### Finding the pressure at which YScAlN3 (Amm2) reaches a target volume per atom

We look for the pressure that brings the volume per atom of YScAlN3 (Amm2) to 11.02 Å³ (tolerance 0.04 Å³), using PBEsol in GPAW. Runs are possible only at 0, 4, 8 and 12 GPa.

At 0 GPa, the first result is 11.73 Å³. The value so far is too high. Since pressure lowers the volume per atom, the next run uses 4 GPa. It gives 11.46 Å³. A straight line through the last two runs reaches the target near 10.5 GPa. The nearest available setting is 12 GPa, which gives 11.02 Å³. That is within the tolerance. The search ends after three runs.